Target: a mean nearest-neighbour distance of 2.3770 Å for LiZnPTe4 (I-4), within 0.0100 Å. Variable: share of Te replaced by Se. Method: PBEsol in VASP 6.6.1. The available settings are limited to 0, 25, 50, 75 and 100 %.

First run, at 100 %: 2.2986 Å. The first run used the setting at one end of the range, and its value came out too low. That leaves only the settings on one side, so 50 % is tried next. It gives 2.3738 Å. The target was 2.3770 Å. This result is within tolerance, and the search stops here.